Crystals of space group R3: matching a target density

Which of 11 crystals of space group R3 has a density of 6.9 g/cm³, within 0.3 g/cm³? Each candidate is calculated in turn. The calculations use r2SCAN in VASP.

The table below gives the known mean atomic mass of each candidate.

| candidate | mean atomic mass (u) |
|---|---|
| BaSrScNbO6 | 45.9 |
| Pd4Se3S5 | 68.6 |
| TiRu2BiO6 | 55.5 |
| Ta3Nb3AlPt | 130.5 |
| LaSc2TiO6 | 37.3 |
| InCuGe2O6 | 42.0 |
| MgTi2ZnO6 | 28.1 |
| Nb3AlPtW3 | 131.5 |
| Rh3IrSb4Se4 | 108.7 |
| Ti3CuAgP6TeO24 | 28.1 |
| La2LuAlO6 | 57.6 |

Earlier results for crystals of space group R3 show a trend. Those with a higher mean atomic mass mostly have a higher density. This guides the choice. The rule applies only to crystals of space group R3.

A first calculation for LaSc2TiO6 gives 4.9 g/cm³. This lies below the target. The search moves to a higher mean atomic mass. The candidate is La2LuAlO6 (57.6 u), and it gives 6.9 g/cm³. This is the crystal sought. The search is complete.